## Steering the band gap of Al2GaInS6 (R3) with the biaxial strain in the (11-20) plane

The goal is to find the biaxial strain in the (11-20) plane at which the band gap of Al2GaInS6 (R3) comes to 1.472 eV, give or take 0.030 eV. The tool for this is LDA, run in VASP. Runs were possible at a fixed set of values, namely 0, +1.2, +2.4 and +3.6 %.

A first run at +1.2 % returns 1.561 eV.

Too high, then. One point alone does not reveal the direction, so the next run is at 0 %. It returns 1.709 eV.

Following a straight line through the last two points leads to about +1.9 %. The nearest setting on offer is +2.4 %, and it yields 1.405 eV.

The search ends without a match. Settings +1.2 % and +2.4 % are neighbours, and the target of 1.472 eV lies between their results. Neither result is within the tolerance, though. The closer of the two is +2.4 %, at 1.405 eV. A straight line between them would reach the target at about +1.9 %.

For reference, the following table collects each run from the text in its original order.

\begin{tabular}{lr}
\hline
strain (\%) & band gap (eV) \\
\hline
1.2 & 1.561 \\
0 & 1.709 \\
2.4 & 1.405 \\
\hline
\end{tabular}